Here the search runs over 14 crystals of four elements, seeking a band gap of 1.576 eV within 0.100 eV. We compute one candidate at a time, with LDA in GPAW 26.7.0. The geometries used here come from an earlier relaxation with r2SCAN.

For each candidate the mean atomic mass is known in advance, as shown in the following table.

```
candidate    structure  mean atomic mass (u)
MgZn3SeS3          R3m                 49.45
Ti3GeSnC3       P4/mmm                 46.37
TiAlRhRu          P4mm                 69.71
Si3Ge3SnC         Pmm2                 54.11
NaAuC2N2           R-3                 45.33
Li2SnTeO6           R3                 35.62
Sc4ZnCdO8        F-43m                 34.69
SrAgSBr         P4/nmm                 76.86
TiTaNb2C4         P2/m                 57.83
Ba3ZrHf2O9      P4/mmm                 66.95
KGeAsO             R3m                 50.66
InCu3Au3Sn5       P3m1                124.16
ScAlIn2N4           Cm                 44.70
NiPtRu2Si4          Pm                 71.03
```

In earlier results for crystals of four elements, candidates with a higher mean atomic mass have mostly had a smaller band gap, which points the search in a useful direction.

For the first candidate, KGeAsO, the calculation gives 0.438 eV.

Too low. The next candidate, Sc4ZnCdO8, has a lower mean atomic mass (34.69 u) and gives 2.909 eV.

Fitting a straight line to the last two results gives a mean atomic mass of about 43.31 u for the target. The best match left is ScAlIn2N4, with 44.70 u, and it gives 1.552 eV.

The search is therefore over: this crystal meets the requirement.